## Hf2TeSeS2 (P3m1): choosing the biaxial strain in the (0001) plane to reach a target volume per atom

For Hf2TeSeS2 (P3m1), we search for the biaxial strain in the (0001) plane that brings the volume per atom to 24.375 Å³ within 0.070 Å³. Each run is a PBE+D3(BJ) calculation in VASP. The choice is limited to -1.2, 0, +1.2 and +2.4 %. Runs at other settings are not possible.

At -1.2 %, the first calculation gives 23.492 Å³.

The result so far is too low, and stretching a crystal usually gives it more volume. On that basis the search continues with 0 %, which returns 23.938 Å³.

Drawing a straight line through the last two results, we expect the target at about +1.2 %. The nearest setting we can use is +1.2 %, and it gives 24.388 Å³.

The result lies within the tolerance, which completes the search after three runs.

Below, the same runs are set out in a single table, in the order in which they were carried out.

```
strain (%),volume per atom (Å³)
-1.2,23.492
0,23.938
1.2,24.388
```